Calculations with HSEsol in VASP are used to find the share of O replaced by N that brings the gap between filled and empty levels of BaHf2PbO6 (Pmm2) to 3.68 eV within 0.60 eV. Structural relaxation was carried out in advance with r2SCAN, not with the method used for the values reported here. Calculations are available only at the following settings: 0, 4.17, 8.33 and 16.67 %.

The starting point is 8.33 %. The result there is 0.79 eV. The result lies below the target. To establish the direction, a second run is carried out at 0 %, which yields 4.80 eV. A linear estimate from the last two runs places the target near 2.3 %. The run is therefore made at 4.17 %, the closest available setting, and gives 1.63 eV. The search ends without a setting that satisfies the tolerance. Between the adjacent settings 0 % and 4.17 % the result crosses 3.68 eV, but neither value is close enough. Of the two, 0 % comes closest with 4.80 eV. Interpolating linearly, the target would be reached at about 1.5 %.